Among 10 crystals of space group R3m, we want one whose maximum zone-centre phonon frequency without LO shift is 242.8 cm⁻¹, within 7.0 cm⁻¹. The maximum zone-centre phonon frequency without LO shift comes from r2SCAN+rVV10 calculations in the unnamed plane-wave code, one crystal at a time. We already know the mean nearest-neighbour distance of every candidate from earlier calculations:

```
candidate   mean nearest-neighbour distance (Å)
WTe2                                       2.72
MoS2                                       2.40
Sc2GeTe4                                   2.84
GeSb2Te2S2                                 2.81
Sc2GeS4                                    2.50
MoTe2                                      2.72
MoTeS                                      2.52
InSe                                       2.64
Sc2GeSe4                                   2.62
Pb2TeSe                                    2.93
```

For crystals of space group R3m, earlier results show that a larger mean nearest-neighbour distance mostly goes with a lower maximum zone-centre phonon frequency without LO shift. We use this to pick the next candidate. Candidate 1 is MoTeS. We get a maximum zone-centre phonon frequency without LO shift of 414.8 cm⁻¹. The result is too high. Next comes a crystal with a larger mean nearest-neighbour distance. We take GeSb2Te2S2 (2.81 Å) and get 242.7 cm⁻¹. This is the crystal we were looking for.